Runs with PBEsol in VASP were used to locate the biaxial strain in the (001) plane at which the volume per atom of Al9Pt2 (P2_1/c) equals 16.59 Å³ to within 0.02 Å³. We can run the calculations at 0, +0.75, +1.5 and +2.25 % and at no other setting.

The first run is at 0 % and gives 16.30 Å³.

So far the value is too low. The next setting follows from the fact that stretching a crystal usually gives it more volume, which points to +1.5 %. Its result is 16.58 Å³. This is close enough to 16.59 Å³, and the search ends after two runs.